This report tracks a search among 8 crystals that contain indium for a band gap of 2.738 eV within 0.060 eV, using PBE0 in VASP, one candidate per run. Relaxation of the structures was done earlier, with r2SCAN.

The mean atomic mass of each candidate is already known:

```
candidate      structure  mean atomic mass (u)
GaIn5N6            P-4m2                    61
AlGaIn3P5            R3m                    60
AlGa2In3Sb4P2         C2                    88
AlInSbAs            P3m1                    85
AlGaIn3As5           R3m                    82
AlInP2               R3m                    51
AlGa2InAs4          P3m1                    73
GaInTeS2            Imm2                    75
```

The choice is guided by earlier results for crystals that contain indium: there, a higher mean atomic mass mostly means a smaller band gap.

GaIn5N6 comes first and gives 1.438 eV.

Since the value is too low, we pick AlInP2, whose mean atomic mass is lower at 51 u. The result is 2.726 eV.

This is the crystal that was looked for, and the search ends.